Here's the question. We have 10 crystals that contain hafnium. Which one has an electron–phonon coupling constant of 0.314, within 0.010? We calculate the electron–phonon coupling constant with r2SCAN in the unnamed code, one candidate at a time.

Each candidate has a known Drude plasma energy from earlier calculations. They are listed below.

```
candidate           Drude plasma energy (eV)
HfIr3 (Cu3Au type)                       6.0
HfB (Cmcm)                               5.1
HfNbN (P3m1)                             2.8
LaHfN2 (R-3m)                            5.3
HfTaC2 (R-3m)                            6.4
HfMoSi4 (P4/mmm)                         5.0
ScHf5 (P-62m)                            3.4
HfTi2C3 (P-3m1)                          3.8
HfTaCN (P3m1)                            3.6
HfNiSi4 (R-3m)                           3.5
```

Earlier results for crystals that contain hafnium show a pattern. Those with a higher Drude plasma energy mostly have a larger electron–phonon coupling constant. We use that to pick the next candidate.

1. Let's begin with HfNiSi4. We get 0.391.
2. The value is too high, so we move to a lower Drude plasma energy. We take HfNbN (2.8 eV) and get 0.241.
3. A linear estimate from the last two results says: Drude plasma energy near 3.1 eV. The nearest candidate left is ScHf5, with 3.4 eV. Result: 0.312.

That matches 0.314. This is the one. It took three runs.